Finding the share of Cl replaced by I that gives CsCl (CsCl type) the wanted band gap

We want the share of Cl replaced by I that brings the band gap of CsCl (CsCl type) to 4.036 eV, allowing 0.030 eV either way. Calculations with PBEsol in Quantum ESPRESSO settle this. The settings we can compute are limited to 0, 25, 50, 75 and 100 %.

The first run, at 100 %, gives 3.852 eV. A first run at the outermost setting gave a value that was too low. The only way to go from there is toward the other end, so we tried 50 % next and got 4.036 eV. With that, the result is within the tolerance and the search is done.